# How the biaxial strain in the (0001) plane must be set to reach the wanted band gap in Al2SeS (P3m1)

The band gap of Al2SeS (P3m1) is to be brought to 1.205 eV, within 0.008 eV, by choosing the biaxial strain in the (0001) plane. Each run is an LDA calculation in PySCF. Structural relaxation had been carried out beforehand with PBE+D3(BJ). The runs are restricted to -0.8, 0, +0.8 and +1.6 %, and no other settings are available.

At +0.8 % the result is 1.149 eV. The result is too low. To find the direction a second run is needed: at −0.8 % it gives 1.264 eV. A straight line through the two latest results meets the target near +0.02 %, so the next run is at 0 %: 1.207 eV. The result agrees with the target of 1.205 eV within the tolerance, so no further runs are needed.